Adjusting biaxial strain in the (001) plane to reach a target minimum direct gap in WMo3O12 (Pm)

We want the biaxial strain in the (001) plane at which WMo3O12 (Pm) has a minimum direct gap of 2.56 eV, to within 0.03 eV. The runs below use rVV10 in the unnamed code. Keep in mind that the calculations are available at -2.4, -1.2, 0, +1.2 and +2.4 % and at no other settings.

Starting at 0 %, we obtain 2.33 eV. Since the value is too low and one run says nothing about direction, we add a run at -1.2 %, which yields 2.15 eV.

A straight line through the last two runs reaches the target at about +1.5 %. The nearest available setting is +1.2 %, which gives 2.48 eV. Since the last step moved toward the target without reaching it, we go further, to +2.4 %, and obtain 2.57 eV. This falls inside the tolerance, so no further runs are needed. In total the search took four runs.